At which pressure does the mean nearest-neighbour distance of LaScAl2O6 (P4/mmm) come to 1.986 Å, within 0.002 Å? Calculations with PET-OMat-S in UPET give the answer. Keep in mind that runs exist for 0, 5, 10 and 15 GPa only.

At 0 GPa, the first run gives 2.001 Å. The value so far is too high. Since pressure usually brings the atoms closer together, the next run moves to 10 GPa, which gives 1.971 Å. A linear estimate from the last two runs puts the target near 5.0 GPa. We use the closest available setting, 5 GPa, and get 1.985 Å. With this result the target of 1.986 Å is met, and the search ends.

The runs described so far are summarised below, in the order in which they were made.

| pressure (GPa) | mean nearest-neighbour distance (Å) |
|---|---|
| 0 | 2.001 |
| 10 | 1.971 |
| 5 | 1.985 |